Suppose we need a crystal with an effective hole mass of 0.74 mₑ, within 0.03 mₑ, and we have 14 crystals that contain aluminium to choose from. The effective hole mass is calculated with LDA in VASP, one candidate at a time.

Before we start, it helps to look at what earlier calculations tell us. The following table gives the band gap for each candidate.

| candidate | band gap (eV) |
|---|---|
| Al2In2As3P (Pm) | 0.740 |
| Lu6AlGaO12 (R-3) | 4.041 |
| Al2TeSe (R3m) | 0.826 |
| Al2SbAs (P3m1) | 0.443 |
| LuAlGa2S6 (R3) | 1.015 |
| Sc2AlIn2N5 (R3m) | 0.866 |
| YScAl2N4 (I-4m2) | 0.860 |
| LaLuAl2O6 (Imm2) | 4.403 |
| Al3As2P (I-4m2) | 1.312 |
| BaHfAl2O6 (R32) | 3.214 |
| La2ScAlO6 (P4/mmm) | 2.816 |
| AlGaIn2S6 (P-6m2) | 0.382 |
| AlB2PN2 (I-4m2) | 0.840 |
| Ga3AlN4 (P3m1) | 2.519 |

A helpful pattern comes from earlier results for crystals that contain aluminium: when the band gap is larger, the effective hole mass is mostly larger too. We use this to decide where to look. Our first choice is Al2SbAs. Its effective hole mass turns out to be 0.24 mₑ. Since the result is too low, the next candidate should have a larger band gap. Ga3AlN4, at 2.519 eV, gives 0.57 mₑ. Estimate by straight line: band gap ≈ 3.588 eV. Next BaHfAl2O6 (3.214 eV): 1.02 mₑ. From a linear estimate based on the last two results, the target lies at a band gap of about 2.782 eV. Among those left, La2ScAlO6 is nearest (2.816 eV) and gives 0.73 mₑ. So this is the crystal we were looking for, with a result close enough to 0.74 mₑ. The search took four runs.